The aim is a density of 9.894 g/cm³ for Ru3Mo3P2 (Pm), with a tolerance of 0.010 g/cm³. The required pressure is located by a series of PBEsol calculations in VASP. The settings considered here are restricted to 0, 2, 4 and 6 GPa.

The search is begun at 2 GPa, where 9.734 g/cm³ is found. It is known that pressure raises the density. With the current value too low, the calculation was therefore repeated at 4 GPa, which yielded 9.811 g/cm³. From a straight line through the two most recent results, the target is expected at about 6.2 GPa. The run is made at 6 GPa, the nearest available setting, and gives 9.890 g/cm³. With this value, the target of 9.894 g/cm³ is met within the tolerance, so the search was ended after three runs.

For reference, the runs discussed above are collected in the table below in the sequence in which they were carried out.

```
pressure (GPa)  density (g/cm³)
2                         9.734
4                         9.811
6                         9.890
```